Finding the biaxial strain in the (001) plane that gives ScZrTaV (Pmm2) a set density

We calculate the density of ScZrTaV (Pmm2) with PBEsol in GPAW at several values of the biaxial strain in the (001) plane until it equals 8.206 g/cm³ within 0.009 g/cm³. Only the settings 0, +0.75, +1.5 and +2.25 % are available for runs.

At 0 %: 8.268 g/cm³.

Value too high. Since stretching a crystal usually lowers its density, next: +1.5 %, giving 8.147 g/cm³.

A linear estimate puts the target at about +0.77 %, so +0.75 % is next and gives 8.207 g/cm³.

This matches 8.206 g/cm³ within the tolerance. The search ends after three runs.